This section asks what biaxial strain in the (0001) plane brings the mean nearest-neighbour distance of GaBAs2 (R3m) to 2.1924 Å. A tolerance of 0.0009 Å applies, and the calculations use PBEsol in Quantum ESPRESSO 7.5. No settings other than 0, +0.8, +1.6 and +2.4 % can be run.

The first setting tried is 0 %. It gives 2.1740 Å. Because stretching a crystal usually moves its atoms apart, the search can respond to a value that is too low in a definite way. It continues with +0.8 %. That run gives 2.1799 Å. A straight line through the last two runs reaches the target at about +2.49 %. The nearest available setting is +2.4 %, which gives 2.1919 Å. With this value the target is reached within the tolerance. The search is complete.